Among 11 crystals with the cubic perovskite structure, a crystal with a band gap of 5.8 eV, to within 0.1 eV, was sought. Candidates were calculated one after another with HSE06, using VASP 6.6.1. Previously calculated values of the volume per atom for the candidates were as follows.

| candidate | volume per atom (Å³) |
|---|---|
| BaSnO3 | 14.036 |
| LiPbBr3 | 41.236 |
| LaInO3 | 14.091 |
| CaSiO3 | 9.099 |
| SrTiO3 | 11.845 |
| HfGeO3 | 13.363 |
| SrSnSe3 | 29.112 |
| YAlO3 | 9.929 |
| NaNbO3 | 12.139 |
| LuGaO3 | 10.787 |
| SrSnO3 | 13.374 |

Earlier results for crystals with the cubic perovskite structure showed that those with a larger volume per atom mostly had a smaller band gap, and this guided the choice of candidates.

The first calculation, for HfGeO3, yielded 2.6 eV. The value lay below the target, so the search moved to a smaller volume per atom. For CaSiO3, with 9.099 Å³, the calculation gave 5.8 eV. This result identified the crystal that had been sought, after two runs.